This section looks for a band gap of 1.671 eV, to within 0.070 eV, among 11 crystals that contain tin. The band gap of each candidate is computed separately with PBEsol in PySCF. Structural relaxation was done separately, with PBE, before these calculations.

The following table lists the mean atomic mass of each candidate, which is already available.

| candidate | mean atomic mass (u) |
|---|---|
| InSn (Cmme) | 116.8 |
| Sr2TaSnO6 (Fm-3m) | 57.1 |
| Sr2TiSnO6 (P4/mmm) | 43.8 |
| SnO2 (P6_222) | 50.2 |
| SnO2 (P4_2/nmc) | 50.2 |
| CuAu3Sn4 (P-3m1) | 141.2 |
| Sn3Te2 (P2_1/m) | 122.3 |
| Sn3Se2 (P2_1/m) | 102.8 |
| HfSi2SnO8 (I-4m2) | 40.1 |
| Si3Sn (P-4m2) | 50.7 |
| Si6GeSn (Cm) | 45.0 |

For crystals that contain tin, earlier results indicate that the band gap is mostly smaller where the mean atomic mass is higher. The choice of candidates follows this.

1. We start with CuAu3Sn4, which gives 0.000 eV.
2. Being below the target, this calls for a lower mean atomic mass. Si3Sn, at 50.7 u, gives 0.251 eV.
3. This is too low, so a crystal with a lower mean atomic mass is next: HfSi2SnO8, with a mean atomic mass of 40.1 u. It gives 2.415 eV.
4. A straight line through the last two results puts the target at a mean atomic mass of about 43.7 u. Of the remaining candidates, Sr2TiSnO6 comes nearest (43.8 u) and gives 1.808 eV.
5. The result exceeds the target. The next candidate therefore has a higher mean atomic mass: SnO2 (P6_222) (50.2 u), which gives 1.702 eV.

The crystal matches the target value 1.671 eV within the tolerance, which ends the search.